**A target maximum zone-centre phonon frequency without LO shift among crystals of space group R3m**

Among 9 crystals of space group R3m, we seek one with a maximum zone-centre phonon frequency without LO shift of 279 cm⁻¹ within 10 cm⁻¹. The calculations use PBEsol as implemented in VASP, one candidate at a time.

The table below lists the known mean atomic mass of each candidate.

| candidate | mean atomic mass (u) |
|---|---|
| CuSbSeO | 70 |
| ZnAlPS | 39 |
| Zn2AsI | 83 |
| Si3Ge | 39 |
| ZnPbTeSe | 120 |
| ScGaAsP | 55 |
| AlGa2In2Sb5 | 100 |
| CdPbTeSe | 132 |
| Zn4CdSeS4 | 58 |

Among crystals of space group R3m, those with a higher mean atomic mass mostly have a lower maximum zone-centre phonon frequency without LO shift, according to earlier results. The search uses this trend.

ScGaAsP is calculated first. The result is 333 cm⁻¹. The result is too high. We therefore pick a crystal with a higher mean atomic mass: CuSbSeO, at 70 u. It gives 281 cm⁻¹. This crystal is therefore the one sought, and the search ends.